## Electronic permittivity among crystals of three elements

We look for an electronic permittivity of 9.39, within 0.30, among 12 crystals of three elements. Each candidate gets its own PBE calculation in VASP 6.6.1.

For each candidate, the minimum direct gap is known from earlier calculations. The table shows these values.

```
candidate	structure	minimum direct gap (eV)
CaMg2Sb2	P-3m1	1.38
LuNbO4	P2_1	3.00
HfPbO3	P4mm	2.67
Al4AsP3	P-4m2	1.52
Li2ClF	P4/mmm	6.62
SnTeO4	Cmmm	1.70
SiGe3O8	C2	3.61
Al4As3P	Cm	1.76
LiCuCl2	P3m1	1.44
Y2Ti2O7	Fd-3m	2.80
HfSn3O8	Cmmm	1.62
Si2GeN4	I-42d	3.23
```

For crystals of three elements, minimum direct gap and electronic permittivity mostly move in opposite directions in earlier results. A larger minimum direct gap thus points to a lower electronic permittivity. This rule is limited to crystals of three elements.

First comes LuNbO4. The calculated electronic permittivity is 5.56. Since the result is too low, the next choice is CaMg2Sb2, with a smaller minimum direct gap of 1.38 eV. The calculation gives 10.67. The last two results, joined by a straight line, suggest a minimum direct gap of about 1.79 eV. Next is Al4As3P, whose minimum direct gap of 1.76 eV comes nearest. It gives 9.18. This crystal meets the target. No further candidates are needed.